Calculations with PBEsol in VASP 6.6.1 are used to find the pressure at which the volume per atom of InN (rock salt) comes to 12.16 Å³, allowing a deviation of 0.04 Å³. Only the settings 0, 3, 6 and 12 GPa are accessible to calculation.

The search begins at 3 GPa, where the value obtained is 12.37 Å³. At this stage the result is too high. It is known that pressure lowers the volume per atom, and the search therefore moves to 12 GPa, where the value is 11.85 Å³. Drawing a straight line through the two most recent results, one expects the target at roughly 6.6 GPa. At 6 GPa, the nearest setting to this, the value is 12.18 Å³. It agrees with the target of 12.16 Å³ within the tolerance, which concludes the search.